**Finding the biaxial strain in the (0001) plane at which Li3N (P6/mmm) has a desired volume per atom**

The aim was to find the biaxial strain in the (0001) plane at which Li3N (P6/mmm) attained a volume per atom of 10.950 Å³ within 0.020 Å³. Calculations were performed with PBEsol in VASP. Only the settings -1, -0.5, 0, +0.5 and +1 % were available for the calculations.

The search began at -1 %, which gave 10.650 Å³. The result was too low, so the next setting was taken on the side indicated by the relation that stretching a crystal usually gives it more volume. 0 % was then calculated, giving 10.856 Å³.

Drawing a straight line through the last two points gave an estimate of about +0.46 %. The nearest available setting was +0.5 %, which gave 10.959 Å³. With this value within the tolerance, the search ended.